This search goes through 10 crystals of three elements to find a maximum zone-centre phonon frequency without LO shift of 729.98 cm⁻¹ within 20.00 cm⁻¹. The calculations use PBEsol in the unnamed plane-wave code, one candidate at a time. Previous calculations give the bulk modulus of all candidates. They are shown in the following table.

```json
[
  {"candidate": "CoRuSi2", "structure": "P4/mmm", "bulk modulus (GPa)": 254.70},
  {"candidate": "YAlO3", "structure": "Imma", "bulk modulus (GPa)": 199.05},
  {"candidate": "NbWSi4", "structure": "P4/mmm", "bulk modulus (GPa)": 207.03},
  {"candidate": "ZnMoN2", "structure": "P6_3/mmc", "bulk modulus (GPa)": 275.65},
  {"candidate": "TaMo3C4", "structure": "Pm-3m", "bulk modulus (GPa)": 354.55},
  {"candidate": "Al3Cu2Ru", "structure": "P4/mmm", "bulk modulus (GPa)": 156.27},
  {"candidate": "YAl4N5", "structure": "C2/m", "bulk modulus (GPa)": 186.06},
  {"candidate": "AlNiCu", "structure": "P3m1", "bulk modulus (GPa)": 152.24},
  {"candidate": "TiRuGe", "structure": "P4/nmm", "bulk modulus (GPa)": 146.53},
  {"candidate": "BaHgS2", "structure": "R-3m", "bulk modulus (GPa)": 27.54}
]
```

For crystals of three elements, earlier results link the bulk modulus to the maximum zone-centre phonon frequency without LO shift. Those with a higher bulk modulus mostly have a higher maximum zone-centre phonon frequency without LO shift. The search makes use of this trend.

Candidate 1 is YAlO3. Its maximum zone-centre phonon frequency without LO shift is 756.87 cm⁻¹. Since the value is too high, Al3Cu2Ru is taken next for its lower bulk modulus of 156.27 GPa. The result is 397.55 cm⁻¹. A straight line through the last two results puts the target at a bulk modulus of about 195.85 GPa. Of the remaining candidates, YAl4N5 comes nearest, with 186.06 GPa. It gives 736.55 cm⁻¹. This value is within the tolerance. The search ends with this crystal, after three runs.